This search goes through 12 crystals that contain gallium to find an effective electron mass of 0.040 mₑ, within 0.010 mₑ. We calculate the effective electron mass with LDA in SIESTA for one crystal at a time. We use crystal structures that PBEsol relaxed beforehand. We know the band gap of each candidate from earlier calculations, and the table shows these values.

| candidate | structure | band gap (eV) |
|---|---|---|
| AlGa2InO6 | R3 | 2.62 |
| Al2Ga2SiO8 | C2/m | 3.32 |
| Ga5InN6 | R3 | 1.50 |
| Al3Ga2As4N | I-4m2 | 0.39 |
| Al2Ga2GeO8 | C2/m | 2.86 |
| Li2Ga4CuAgS8 | Amm2 | 1.24 |
| AlGa5As6 | P3m1 | 0.50 |
| YScGaN3 | P3m1 | 0.68 |
| Ga5SbP4 | I-4m2 | 0.72 |
| AlGa2BN4 | Cm | 3.02 |
| ScAl4GaIn2O12 | P1 | 3.05 |
| YSc2Ga3N6 | Cm | 0.83 |

Earlier results for crystals that contain gallium guide the search. In these crystals, the effective electron mass is mostly larger when the band gap is larger.

The search starts with YSc2Ga3N6, whose effective electron mass comes out as 0.434 mₑ. Too high, so we pick a crystal with a smaller band gap, namely AlGa5As6 at 0.50 eV. It yields 0.036 mₑ. The search ends with AlGa5As6, whose value of 0.036 mₑ meets the target. In total it needs two runs.